The aim is to identify, among 15 crystals of space group P6/mmm, a crystal with a density within 0.4 g/cm³ of 14.1 g/cm³. The density is obtained with PBE+D3(BJ) in VASP 6.6.1 for a single candidate at a time.

Each candidate is listed below with its mean atomic mass, a quantity already known:

| candidate | mean atomic mass (u) |
|---|---|
| HfB2 | 67 |
| Mo | 96 |
| CoSn | 89 |
| ScSi2 | 34 |
| B | 11 |
| Ti | 48 |
| TiC12 | 15 |
| C | 12 |
| TiB4 | 18 |
| Hf | 178 |
| HfBe2 | 66 |
| TiB6 | 16 |
| BaSn5 | 122 |
| Mg | 24 |
| LiB8 | 10 |

The selection is guided by a trend found earlier for crystals of space group P6/mmm: those with a higher mean atomic mass tend to have a higher density.

BaSn5 is calculated first and gives 6.9 g/cm³. This is too low, so a crystal with a higher mean atomic mass is taken next: Hf, whose mean atomic mass is 178 u. It gives 13.8 g/cm³. The search thus ends with this crystal, whose value matches the target of 14.1 g/cm³ within the tolerance.